How to pick, from crystals that contain sulfur, a crystal with a given minimum direct gap

In this example we have 12 crystals that contain sulfur and want to find one whose minimum direct gap is 1.742 eV, within 0.100 eV. The minimum direct gap is calculated for one candidate at a time, using GLLB-SC in GPAW 26.7.0. Before these calculations, the crystal structures had already been relaxed with a different method, PBE. For each candidate the mean atomic mass is known in advance, as the following table shows.

| candidate | mean atomic mass (u) |
|---|---|
| Al2HgS4 (spinel) | 55 |
| ZnBeCdS3 (P3m1) | 47 |
| SnS2 (P6_222) | 61 |
| Na2Bi2TeS3 (Cm) | 86 |
| Zn2Hg2SeS3 (Pm) | 88 |
| SnPb2S4 (Ama2) | 94 |
| GaInAg2S4 (I-4) | 66 |
| Hf3PtS8 (R-3m) | 82 |
| Be4Se3S (P-43m) | 38 |
| Ge4SnTe4S (Cm) | 95 |
| Al2CdS4 (spinel) | 42 |
| MgHgS2 (R3m) | 72 |

Earlier results for crystals that contain sulfur show that those with a higher mean atomic mass mostly have a smaller minimum direct gap, and we can use this to guide our choice.

The first candidate is SnS2, and the calculation gives a minimum direct gap of 1.931 eV.

This is too high, so we next try a crystal with a higher mean atomic mass: GaInAg2S4, whose mean atomic mass is 66 u. It gives 1.693 eV.

So this is the crystal we were looking for, with a result close enough to 1.742 eV. The search took two runs.